Which strain along [110] under uniaxial stress gives NiAu3 (Cu3Au type) the wanted density?

Here I looked for the strain along [110] under uniaxial stress that gives NiAu3 (Cu3Au type) a density of 17.36 g/cm³, allowing a deviation of 0.01 g/cm³. All runs used EAM in LAMMPS 22 Jul 2025. Since the calculations can only be done at -1.5, 0, +1.5 and +3 %, the question really comes down to which of these settings gets closest.

The first run, at 0 %, gives 17.30 g/cm³.

The current result is too low, and stretching a crystal usually lowers its density. Putting those two together, the next setting to try was -1.5 %. It gave 17.36 g/cm³.

This is close enough to the target of 17.36 g/cm³, and the search ends after two runs.